The task is to find which of 13 crystals of space group Cm has a band gap of 0.30 eV, within 0.04 eV. The band gap is calculated for one candidate at a time with PBEsol+D3(BJ) in GPAW. The geometries were not relaxed in these calculations but taken from an earlier relaxation with PBEsol. The candidates and their known values of the mean atomic mass are listed below.

```
candidate,mean atomic mass (u)
Al3Ga2InAs6,65.4
AlGa2In2As2P3,63.9
AlIn2N3,49.8
Al3InSbAs3,67.8
Ga2In4Sb3P3,88.1
Si5Ge3Sn4,69.4
AlGa4InAs6,72.5
Al3Ga2InN6,34.9
AlIn2As3,80.2
Zn3CdHgTe5,114.7
Al6SbAsP4,40.2
Ga4Sb3P,84.4
Zn2Al5Cu3,45.6
```

For crystals of space group Cm, previous results indicate that the band gap is mostly smaller when the mean atomic mass is higher. This is used to order the candidates.

The first calculation, for Al3InSbAs3, yielded 0.85 eV.

The result exceeds the target. The next candidate is therefore Ga2In4Sb3P3, whose mean atomic mass is higher at 88.1 u. Its result was 0.00 eV.

A linear estimate from the last two results placed the target at a mean atomic mass of about 80.9 u. The nearest candidate left was AlIn2As3 (80.2 u), which gave 0.30 eV.

The result matches the target of 0.30 eV, so this is the crystal that was looked for. The search took three runs.